The goal is an elastic constant C11 of 83.74 GPa for RbF (rock salt), give or take 2.00 GPa. The question is what pressure gets there. We use PBEsol calculations in Quantum ESPRESSO to find out. Runs were possible at a fixed set of settings only. These were 0, 1, 2 and 3 GPa.

The first run is at 0 GPa. It gives 59.55 GPa. A value that is too low at an end of the range leaves just one direction to go. So the search moves to 2 GPa. This run gives 82.78 GPa. That meets the target of 83.74 GPa, so the search is over.